# Pressure as a control on the mean nearest-neighbour distance of TiRu (CsCl type)

Using PET-OMat-S in UPET, the pressure is varied until the mean nearest-neighbour distance of TiRu (CsCl type) lies within 0.001 Å of 2.662 Å. Only the settings 0, 1.5, 3 and 4.5 GPa were available for the runs.

Starting at 0 GPa, the calculation gives 2.668 Å. With the value too high, the choice of the next setting follows from the fact that pressure usually brings the atoms closer together. It is 1.5 GPa, with a result of 2.662 Å. That result lies close enough to 2.662 Å, so no further run is needed.